We search 9 crystals of space group R3 for a band gap of 2.1 eV, within 0.1 eV, calculating one candidate at a time with PBEsol in GPAW. All structures had been relaxed with PBE before the properties were calculated with a different method.

The following list gives the known mean atomic mass for all candidates.

| candidate | mean atomic mass (u) |
|---|---|
| MgCdGe2O6 | 37.8 |
| K2BiSbO6 | 50.5 |
| MgZnSi2O6 | 24.2 |
| Ti2MnZnO6 | 31.2 |
| MgZnSn2O6 | 42.3 |
| NbMn2AlS6 | 42.2 |
| Ru4Si3Ge | 70.1 |
| GaInSn2O6 | 51.8 |
| MgZnGe2O6 | 33.1 |

Among crystals of space group R3, a higher mean atomic mass has mostly gone together with a smaller band gap in earlier results. This trend, which we apply only within crystals of space group R3, guides our choice.

For the first candidate, NbMn2AlS6, the calculation gives 0.0 eV.

As this falls short, the next choice is MgZnSi2O6, whose mean atomic mass of 24.2 u is lower, and its result is 4.2 eV.

Drawing a straight line through the last two results, we expect the target near a mean atomic mass of 33.2 u. The closest remaining candidate is MgZnGe2O6 (33.1 u), which yields 2.7 eV.

Taking the last two results as points on a straight line places the target at a mean atomic mass near 36.7 u. With 37.8 u, MgCdGe2O6 is the nearest remaining candidate. It gives 2.1 eV.

The search is thus finished after four runs, since this crystal is the one we set out to find.